# Biaxial strain in the (001) plane as a route to a target density in Cd4TeSeS2 (Cm)

This search looks for the biaxial strain in the (001) plane at which the density of Cd4TeSeS2 (Cm) equals 5.17 g/cm³, to within 0.01 g/cm³. All runs are done with PET-OMat-S in UPET. A run can be set up at -3, -2, -1 and 0 %, but not at any other setting.

The first run, at −1 %, gives 5.12 g/cm³.
The current result is too low, and stretching a crystal usually lowers its density. The search therefore continues with −3 %, which gives 5.22 g/cm³.
Drawing a straight line through the last two results puts the target near −2.0 %. The next run is at −2 %, the nearest setting available, and gives 5.17 g/cm³.
That lies within the tolerance around the target of 5.17 g/cm³. The search stops here.